Searching among crystals of space group I-42d that contain sulfur for a crystal with a chosen transverse speed of sound

The search covers 11 crystals of space group I-42d that contain sulfur and looks for a transverse speed of sound of 2.7 km/s, allowing 0.1 km/s. Candidates are calculated singly with PBEsol, using the unnamed plane-wave code. As a starting point, the workflow draws on earlier calculations of the mean nearest-neighbour distance, listed here for every candidate.

```
candidate,mean nearest-neighbour distance (Å)
MgHgS2,2.47
CuInS2,2.33
LiAlS2,2.30
Ga2SiS,2.39
AgGaS2,2.34
AgBS2,2.08
NaGaS2,2.40
Ga2GeS,2.42
LiGaS2,2.31
NaInS2,2.54
LiInS2,2.43
```

Earlier results for crystals of space group I-42d that contain sulfur indicate that a larger mean nearest-neighbour distance mostly goes with a lower transverse speed of sound, and the workflow uses this to choose among the candidates.

1. The search starts with LiAlS2, and the calculation gives 3.2 km/s.
2. Since the result lies above the target, a crystal with a larger mean nearest-neighbour distance is taken next: Ga2GeS, at 2.42 Å, which gives 2.7 km/s.

This crystal is therefore the one the search was looking for, and the search ends after two runs.